Minimum direct gap of MgF2 (rutile) versus strain along [110] under uniaxial stress: search for a target value

The aim is to find the strain along [110] under uniaxial stress at which the minimum direct gap of MgF2 (rutile) reaches 6.805 eV, within 0.006 eV. Calculations with PBE in VASP are used. Only the settings -0.8, 0, +0.8 and +1.6 % are accessible to the calculations.

We start at 0 % and obtain 6.852 eV.

This is too high, and one run does not show which way to go. A second run at +0.8 % gives 6.823 eV.

Fitting a straight line to the last two runs puts the target near +1.30 %. At +1.6 %, the nearest available setting, the result is 6.793 eV.

None of the available settings meets the target. The results for +0.8 % and +1.6 %, which are neighbours, enclose 6.805 eV but both lie outside the tolerance. Of the two, +1.6 % is closer, with 6.793 eV. Linear interpolation gives an estimate of about +1.28 %.